**Selecting from crystals of space group Imm2 that contain nitrogen by mean nearest-neighbour distance**

The task: find one of 12 crystals of space group Imm2 that contain nitrogen whose mean nearest-neighbour distance is 1.9239 Å, within 0.0200 Å. We calculate candidates one by one with PET-OMAD-S in UPET 0.3.1.

We already know the mean atomic mass for each candidate:

| candidate | mean atomic mass (u) |
|---|---|
| Ti2Mo2CN | 52.3 |
| Si3Ge3N8 | 29.6 |
| ZrHfNb3CN4 | 61.6 |
| TiNb2CN2 | 45.6 |
| Al3PN2 | 23.3 |
| AlGaInN3 | 42.3 |
| In2B3N5 | 33.2 |
| Al4GaIn2N7 | 36.1 |
| Al3AsPN | 33.5 |
| WMoN2 | 77.0 |
| ZrHfTiN3 | 59.9 |
| Al2B3N5 | 15.6 |

The choice follows a trend from earlier results for crystals of space group Imm2 that contain nitrogen: a higher mean atomic mass mostly comes with a larger mean nearest-neighbour distance.

First we calculate Si3Ge3N8. We get 1.8555 Å. Below the target. Next comes Al4GaIn2N7, with a higher mean atomic mass of 36.1 u. It gives 1.9337 Å. This crystal meets the target. No further calculation is needed.